Calculations with PBEsol0, run in VASP, are used to find the biaxial strain in the (0001) plane at which InGeTe3 (R-3) has a band gap of 1.78 eV to within 0.01 eV. The geometries used were relaxed with HSE06+D3 in advance. Calculations are restricted to -4.5, -3, -1.5 and 0 %, with no values in between.

At 0 %, the first result is 1.81 eV. The first run used a setting at one end of the available range, and its value was too high. Only settings on one side therefore remain, and the next is -3 %, which gives 1.56 eV. With the target bracketed by -3 % and 0 %, the next run is at -1.5 %, which gives 1.79 eV. That meets the target of 1.78 eV within the tolerance, and the search stops after three runs.